This entry records a search for the biaxial strain in the (10-10) plane at which ZrHf7N8 (P-6m2) attains an in-plane stress of 11.50 GPa to within 1.00 GPa, using PBEsol in VASP. For this question the available runs cover -2, -1, +1 and +2 % only.

At -2 %, the starting point, the calculation yields -13.65 GPa. The value so far is too low, and since more stretching needs more tensile stress, the next setting to try is +1 %, which gives 5.99 GPa. A linear estimate from the last two results puts the target near +1.8 %, so the next run is at +2 %, the closest setting available, and gives 11.44 GPa. With this the result falls inside the tolerance, so no further runs are needed.